Matching a wanted density within crystals that contain nitrogen

The 11 crystals that contain nitrogen are searched for a density of 6.9 g/cm³, within 0.1 g/cm³, by calculating one candidate at a time with PBEsol+D3(BJ) in SIESTA.

Known mean atomic mass of the candidates:

```
candidate     structure  mean atomic mass (u)
P3N5               Imm2                    20
Ca2ZnN2          I4/mmm                    35
SrSi6N8            Imm2                    25
AlN         zinc blende                    20
Al3P2N             P3m1                    26
MgGeN2              R3m                    31
AlGa6As5N2           Cm                    61
Ga3AsPN            Imm2                    55
Al5InN6            P31m                    28
Ga2InN3              Cm                    49
InN         zinc blende                    64
```

Earlier results for crystals that contain nitrogen show that a higher mean atomic mass mostly goes with a higher density. This guides the choice among the candidates.

1. The search starts with Ga2InN3, whose density comes out as 6.5 g/cm³.
2. This is too low, so a crystal with a higher mean atomic mass comes next: AlGa6As5N2, with 61 u. It gives 5.4 g/cm³.
3. With AlGa6As5N2, the result moves away from the target despite its mean atomic mass. The search proceeds. Since the value is too low, the search moves to a higher mean atomic mass: InN (64 u), giving 6.9 g/cm³.

The result is within the tolerance, and this crystal is the one sought.